Matching a required maximum zone-centre phonon frequency without LO shift within crystals of space group P2/m

Which of 12 crystals of space group P2/m has a maximum zone-centre phonon frequency without LO shift of 348 cm⁻¹, to within 5 cm⁻¹? Each candidate is calculated in turn with PBE+D3(BJ) in the unnamed code. Each candidate's volume per atom is already known from earlier work and is given in the table below.

| candidate | volume per atom (Å³) |
|---|---|
| HfPtTe4 | 27.1 |
| Sb4Te3S3 | 27.5 |
| TiSnTe4 | 28.7 |
| CaCdI4 | 37.3 |
| TiSnSe4 | 23.4 |
| SnSeS | 24.1 |
| ZrHfS4 | 21.7 |
| CaCdCl4 | 26.3 |
| Bi4Te3S3 | 29.6 |
| TaPtS4 | 19.1 |
| NbSnS4 | 21.1 |
| CaCdBr4 | 30.4 |

In earlier results for crystals of space group P2/m, those with a larger volume per atom have mostly had a lower maximum zone-centre phonon frequency without LO shift. This trend, which holds for crystals of space group P2/m, is used to guide the choice.

1. The search starts with SnSeS, which gives 303 cm⁻¹.
2. Since this lies below the target, the next candidate is TaPtS4, with a smaller volume per atom of 19.1 Å³. It gives 346 cm⁻¹.

This is the crystal being sought, so the search ends here.